We seek the pressure at which ZrCl4 (P2/c) has a minimum direct gap of 2.94 eV, within 0.03 eV. The calculations use PBE+D3(BJ) in VASP 6.6.1. We can run the calculation at 0, 2, 4 and 8 GPa, and at no other setting.

A run at 0 GPa comes first. It returns 3.61 eV. An extreme setting was tried first. The value there is too high. Only one direction is left open. Setting 2 GPa is run next. It yields 3.35 eV. The linear estimate from the last two runs is about 5.2 GPa. We run the nearest setting, 4 GPa. The result is 3.18 eV. Draw a straight line through the last two points. It meets the target near 6.8 GPa. At 8 GPa, the closest setting, we get 2.92 eV. The target of 2.94 eV is met within the tolerance. The search stops here.

Each run described above appears once in the next table. The rows follow the order of the calculations.

| pressure (GPa) | minimum direct gap (eV) |
|---|---|
| 0 | 3.61 |
| 2 | 3.35 |
| 4 | 3.18 |
| 8 | 2.92 |